Using VASP with PBE+D3(BJ), we looked for the pressure at which BiClO (P4/nmm) attains a mean nearest-neighbour distance of 2.5487 Å, accepting results within 0.0020 Å. Runs are available at 0, 2, 4, 6 and 8 GPa and at no other settings.

Our first calculation was done at 0 GPa. It yields 2.5756 Å. The value so far is too high. Since pressure usually brings the atoms closer together, the next run moved to 4 GPa, which gave 2.5494 Å. This is within the tolerance of the target value, so the search ends here after two runs.